## Looking through crystals that contain germanium for a given minimum direct gap

I am looking for a crystal among 10 crystals that contain germanium whose minimum direct gap is 2.12 eV, within 0.10 eV. Each candidate is calculated in turn with WC in Quantum ESPRESSO. The structures used here come from earlier relaxations with PBEsol. Here is the mean atomic mass of each candidate, known beforehand.

```
candidate,structure,mean atomic mass (u)
SiGeO4,P-42_1m,27.45
LiGeBO4,I-4,22.05
GeSnO4,Cmmm,42.56
SiGeN2O,Cm,28.95
Si3Ge3N8,Pm,29.59
Si2Ge,P3m1,42.93
Ge3N4,Fd-3m,39.13
Ga2CdGeN4,I-4,47.56
HfGeO4,P-42_1m,52.52
Zr4GeO10,I4/mmm,39.83
```

For crystals that contain germanium, those whose mean atomic mass is higher have mostly had a minimum direct gap that is smaller, according to earlier results. That guides which candidate comes next.

1. Starting with GeSnO4, the minimum direct gap is 0.87 eV.
2. Too low, so I pick Ge3N4, whose mean atomic mass is lower at 39.13 u. Its result is 2.09 eV.

The search is complete after two runs, since this crystal is the one that was looked for.